## Screening crystals of the Cu3Au type by longitudinal speed of sound

The target is a longitudinal speed of sound of 5.854 km/s, within 0.200 km/s, and the candidates are 12 crystals of the Cu3Au type. Calculations with PBEsol in VASP are run for one of them at a time.

Before choosing, we list the volume per atom of each candidate, which earlier calculations have already provided.

| candidate | volume per atom (Å³) |
|---|---|
| SrPb3 | 30.138 |
| MnCu3 | 12.012 |
| MnAu3 | 16.483 |
| NiIr3 | 13.356 |
| Ni3Si | 10.361 |
| CaTl3 | 27.072 |
| Al3Co | 13.314 |
| ScIr3 | 14.823 |
| Ru3Mo | 13.816 |
| HfCo3 | 12.307 |
| ScPt3 | 15.444 |
| VPt3 | 14.471 |

For crystals of the Cu3Au type, earlier results suggest that where the volume per atom is larger, the longitudinal speed of sound is mostly lower. That points us toward the next candidate. First we calculate Al3Co and obtain 7.188 km/s. The result exceeds the target. Next comes MnAu3, with a larger volume per atom of 16.483 Å³, and it gives 3.420 km/s. If we draw a straight line through the last two results, the target falls at a volume per atom of roughly 14.436 Å³. The closest candidate left is VPt3, at 14.471 Å³, which yields 4.913 km/s. A straight line through the last two results puts the target at a volume per atom of about 13.203 Å³. Of the remaining candidates, NiIr3 comes nearest (13.356 Å³), and it gives 5.353 km/s. Let us take stock. The results so far, read together with the guiding rule, place the wanted volume per atom between 13.314 Å³ and 13.356 Å³, with 5.854 km/s as the aim. No candidate we have not yet tried falls inside that window, so the search stops here. The nearest we came was 5.353 km/s, for NiIr3.